### Screening crystals that contain magnesium for a target volume per atom

Among 14 crystals that contain magnesium, we search for one with a volume per atom of 11.066 Å³ within 0.800 Å³, calculating each candidate separately with MACE-MPA-0 in MACE 0.3.16. For every candidate, the mean atomic mass is known in advance:

<table>
<tr><th>candidate</th><th>structure</th><th>mean atomic mass (u)</th></tr>
<tr><td>Mg2Hg3Te5</td><td>Imm2</td><td>129</td></tr>
<tr><td>Ba4MgO5</td><td>I4/m</td><td>65</td></tr>
<tr><td>MgHfAl2O6</td><td>R3</td><td>35</td></tr>
<tr><td>CaMgSO</td><td>Pmmm</td><td>28</td></tr>
<tr><td>Li4MgPbO4</td><td>C2/m</td><td>32</td></tr>
<tr><td>MgNiF4</td><td>Cmmm</td><td>26</td></tr>
<tr><td>CaMgO2</td><td>P3m1</td><td>24</td></tr>
<tr><td>MgGe2B2</td><td>Pnnm</td><td>38</td></tr>
<tr><td>Mg2TiO4</td><td>P-3m1</td><td>23</td></tr>
<tr><td>MgAgSb</td><td>P4/nmm</td><td>85</td></tr>
<tr><td>MgZnS2</td><td>Cm</td><td>38</td></tr>
<tr><td>CsRbMg2Cl6</td><td>P-6m2</td><td>48</td></tr>
<tr><td>La2MgBiO6</td><td>R-3</td><td>61</td></tr>
<tr><td>MgZnAl3GaO8</td><td>R3m</td><td>26</td></tr>
</table>

Here we rely on earlier results for crystals that contain magnesium, in which a higher mean atomic mass mostly goes together with a larger volume per atom. A first calculation on Ba4MgO5 returns 19.501 Å³. Too high, then. Next is Li4MgPbO4, whose mean atomic mass of 32 u is lower, and it yields 12.146 Å³. To bring the value down, CaMgSO is calculated (mean atomic mass 28 u, lower): 18.352 Å³. Against the rule of thumb, the result for CaMgSO moved away from the target, so mean atomic mass is not all that counts. The search continues. To bring the result down, the search picks a crystal with a lower mean atomic mass: Mg2TiO4 (23 u). It gives 11.722 Å³. With this crystal the search ends after four runs.